**Searching crystals that contain caesium for a wanted effective hole mass**

We search 11 crystals that contain caesium for an effective hole mass of 1.75 mₑ, within 0.07 mₑ. Each candidate needs its own calculation. These use r2SCAN in GPAW. Previous calculations provide the band gap for all candidates. They are listed in the following table.

\begin{tabular}{lrr}
\hline
candidate & structure & band gap (eV) \\
\hline
Cs2TeBr6 & Fm-3m & 2.249 \\
Cs4HgP2 & R-3m & 1.033 \\
Cs2O & R-3m & 1.315 \\
CsCdIBr2 & P4/mmm & 0.878 \\
CsSrCl3 & cubic perovskite & 5.759 \\
Cs2Sn2BrCl5 & I4/mmm & 0.808 \\
CsAu3Se2 & P-3m1 & 2.267 \\
CsGaCl3 & Fm-3m & 1.892 \\
CsKSn4Cl10 & I422 & 3.290 \\
CsKMgTe2 & P-4m2 & 1.805 \\
CsLi3S2 & P-3m1 & 3.082 \\
\hline
\end{tabular}

The choice is guided by earlier results for crystals that contain caesium. In those, the band gap and the effective hole mass mostly increase together. A larger band gap therefore points to a larger effective hole mass.

We begin with CsCdIBr2, which gives 0.71 mₑ. This is too low. So we pick a crystal with a larger band gap: CsAu3Se2, with 2.267 eV. It gives 0.59 mₑ. Against the rule of thumb, CsAu3Se2 moved the result away from the target. So the band gap does not explain everything. The search continues. We are below the target. Next is CsKSn4Cl10, with a larger band gap of 3.290 eV. Its result is 1.72 mₑ. The tolerance is met. We have found the crystal we were looking for.